Which of the films that contain cadmium has the wanted work function?

Which of 11 films that contain cadmium has a work function of 4.164 eV, within 0.080 eV? The work function is calculated with r2SCAN in VASP, one candidate at a time.

Earlier calculations give the mean nearest-neighbour distance of each candidate, listed in the table below.

```
candidate       crystal structure    film  mean nearest-neighbour distance (Å)
CdAg(110)               CsCl type   9.4 Å                                2.912
MgZnCdO3(100)              P2_1/m   5.5 Å                                2.012
MgZn2CdO4(010)               Amm2   8.0 Å                                1.845
Cd3Os4Si3(100)               C2/m  14.0 Å                                2.509
MgCd3O4(010)                 Amm2   4.3 Å                                2.046
Cd5Se4S(100)                 Immm   5.9 Å                                2.750
Cd3Se2S(001)                 Immm   5.9 Å                                2.736
CaCdPb(10-10)               P-62m  20.0 Å                                3.088
SrCd(110)               CsCl type   8.4 Å                                3.429
LiCdPtSn(110)               F-43m   6.9 Å                                2.789
CdO(110)                rock salt   5.0 Å                                2.311
```

In earlier results for films that contain cadmium, crystals with a larger mean nearest-neighbour distance mostly show a smaller work function. That is the rule used here to select candidates.

We start with Cd5Se4S(100). Its work function comes out as 5.044 eV. The result is too high, so the search moves to a larger mean nearest-neighbour distance. For SrCd(110), with 3.429 Å, the value is 2.826 eV. Next, a linear estimate from the last two results gives a mean nearest-neighbour distance of about 3.019 Å, so CaCdPb(10-10) (3.088 Å) is calculated. It gives 3.177 eV. Since the result is too low, we pick a crystal with a smaller mean nearest-neighbour distance, namely LiCdPtSn(110) (2.789 Å), and get 4.151 eV. That is within the tolerance, so this crystal is the answer, found after four runs.